# Solution: choosing among crystals that contain silicon by minimum direct gap

Here the candidates are 9 crystals that contain silicon, and the target is a minimum direct gap of 1.37 eV within 0.10 eV. We compute it with RPBE in GPAW for one crystal at a time. Each crystal structure was first relaxed with PBEsol, and the calculations started from these geometries.

For each candidate we already have the mean atomic mass, which is shown here.

```json
[
  {"candidate": "Si2GeO6", "structure": "C222", "mean atomic mass (u)": 25},
  {"candidate": "SiO2", "structure": "Ima2", "mean atomic mass (u)": 20},
  {"candidate": "Mg4SiGeSn2N8", "structure": "P1", "mean atomic mass (u)": 34},
  {"candidate": "SiGePbN4", "structure": "I2_12_12_1", "mean atomic mass (u)": 52},
  {"candidate": "Si4GeC5", "structure": "P3m1", "mean atomic mass (u)": 25},
  {"candidate": "Hf5SiN8", "structure": "R-3m", "mean atomic mass (u)": 74},
  {"candidate": "SnSiO4", "structure": "Cmmm", "mean atomic mass (u)": 35},
  {"candidate": "Zr3Si3N8", "structure": "R3", "mean atomic mass (u)": 34},
  {"candidate": "Hf3Si3N8", "structure": "P-6", "mean atomic mass (u)": 52}
]
```

In earlier work on crystals that contain silicon, crystals with a higher mean atomic mass mostly had a smaller minimum direct gap. We rely on this trend, within crystals that contain silicon, to pick the next candidate.

The first candidate is Hf3Si3N8, and its minimum direct gap comes out as 2.42 eV. That is too high, so the next candidate has a higher mean atomic mass: Hf5SiN8, with 74 u. It gives 1.32 eV. We have found the crystal we were looking for, after two runs.